The question now is at which pressure the lattice parameter c of W3MoSi8 (C2/m) reaches 8.3730 Å, to within 0.0040 Å. I answer it with PBEsol calculations in GPAW 26.7.0. I can only run the calculation at 0, 2, 4 and 8 GPa, so I will restrict the search to these settings.

To start, I take 0 GPa and get 8.4566 Å. Since the value is too high and pressure usually shortens the lattice parameters, I shift to 2 GPa. The result there is 8.4354 Å. Drawing a straight line through the last two results, I expect the target near 7.9 GPa. I take the closest available setting, 8 GPa, and get 8.3755 Å. This is close enough to the target of 8.3730 Å, and the search ends after three runs.